This entry seeks a crystal with a minimum direct gap of 1.97 eV, within 0.05 eV, among 12 sheets that contain sulfur. Each candidate is calculated in turn with LDA, using CP2K.

Earlier calculations give the mean nearest-neighbour distance of every candidate, as set out in the following table.

| candidate | form | mean nearest-neighbour distance (Å) |
|---|---|---|
| Bi2Te2S | single layer | 2.9474 |
| GaSbSe2S | parallel, Se over S | 2.6035 |
| GaSBr | single layer | 2.4294 |
| Pb4SeS3 | single layer | 2.7234 |
| Sn2SeS | single layer | 2.6046 |
| Mo2SeS3 | single layer | 2.4033 |
| Mo3Se2S4 | 2 layers | 2.4101 |
| Zr2Se3S | 2 layers | 2.5885 |
| Mo3SeS5 | single layer | 2.3983 |
| Ge2Sb2S5 | single layer | 2.6402 |
| BiSb3Te3S3 | single layer | 2.8309 |
| ZrPbS2F2 | single layer | 2.3822 |

Among sheets that contain sulfur, a larger mean nearest-neighbour distance has mostly gone with a smaller minimum direct gap in earlier results, and the choice is guided by this.

1. The first calculation, for Mo3Se2S4, yields 1.46 eV.
2. The result falls short of the target. The next candidate is therefore Mo3SeS5, whose mean nearest-neighbour distance is smaller at 2.3983 Å, and it yields 1.84 eV.
3. With the result below the target, ZrPbS2F2 follows, having a mean nearest-neighbour distance of 2.3822 Å, which is smaller. Its result is 2.07 eV.

Outcome: no match found. The results gathered, taken together with the rule that steered the search, place the mean nearest-neighbour distance of the wanted crystal between 2.3822 Å and 2.3983 Å. No remaining candidate has a mean nearest-neighbour distance in that interval. Closest result: ZrPbS2F2, with 2.07 eV.